## Finding the share of Zn replaced by Mg that gives ZnSiN2 (Pna2_1) a set volume per atom

At which share of Zn replaced by Mg does the volume per atom of ZnSiN2 (Pna2_1) reach 10.770 Å³, within 0.010 Å³? PBE calculations in VASP answer this. Runs can be done only at 0, 25, 50, 75 and 100 %.

A first calculation at 25 % yields 10.634 Å³. The value is too low, and with only one run the direction is open, so a second run is made at 0 %. Result: 10.569 Å³.

A straight line through the last two runs reaches the target near 77 %. The nearest available setting is 75 %, which gives 10.767 Å³. The result is close enough to 10.770 Å³, and the search ends here.